The target is a minimum direct gap of 1.180 eV for Pt3TeSe4S (single layer), to within 0.009 eV. Runs with PBEsol in VASP at different values of the strain along a shortest lattice vector under uniaxial stress are used to locate it. Only the settings -0.8, 0, +0.8 and +1.6 % were available for the runs.

The initial setting is 0 %, and it gives 1.116 eV. This is too low, and a single run does not show which way to go. A second run at +0.8 % gives 1.179 eV. With 1.179 eV at +0.8 %, the target of 1.180 eV is reached within the tolerance after two runs.